# Locating the strain along [110] under uniaxial stress at which Ta3NbRu4 (I4/mmm) attains a given mean nearest-neighbour distance

The aim of this series is to determine at which strain along [110] under uniaxial stress the mean nearest-neighbour distance of Ta3NbRu4 (I4/mmm) reaches 2.708 Å, within 0.001 Å. Calculations with r2SCAN in VASP 6.6.1 are used to answer this. The runs are restricted to -1.6, -0.8, 0, +0.8 and +1.6 %, and no other settings are available.

The initial run was made at -0.8 % and produced 2.711 Å. The value obtained so far is too high. Since stretching a crystal usually moves its atoms apart, the next run was made at -1.6 %, which gives 2.708 Å. This value agrees with the target of 2.708 Å within the tolerance, and the search ends here.